# Biaxial strain in the (0001) plane as a means to set the density of Ba3Nb2ZnO9 (P-3m1)

Using the unnamed code with PBE, we search for the biaxial strain in the (0001) plane that brings the density of Ba3Nb2ZnO9 (P-3m1) to 6.15 g/cm³ within 0.02 g/cm³. The accessible settings are restricted to -2.4, -1.2, 0, +1.2 and +2.4 %.

We begin at -1.2 % and obtain 6.46 g/cm³. With the value too high, the next step follows from physics: stretching a crystal usually lowers its density. Hence +1.2 %, giving 6.25 g/cm³. The linear estimate is about +2.3 %. Its nearest available setting, +2.4 %, returns 6.14 g/cm³. With this result within tolerance, the search for 6.15 g/cm³ ends.